### The pressure at which Si7Ge3C4 (R3m) attains a given volume per atom

Calculations with rev-vdW-DF2 in VASP serve to find the pressure at which the volume per atom of Si7Ge3C4 (R3m) equals 13.93 Å³ within 0.04 Å³. Runs could be performed at 0, 1.5, 3 and 6 GPa and at no other settings.

A first calculation at 0 GPa gives 14.38 Å³. It is known that pressure lowers the volume per atom. As the current value is too high, the next run uses 3 GPa and gives 13.95 Å³. This falls within the tolerance, which concludes the search.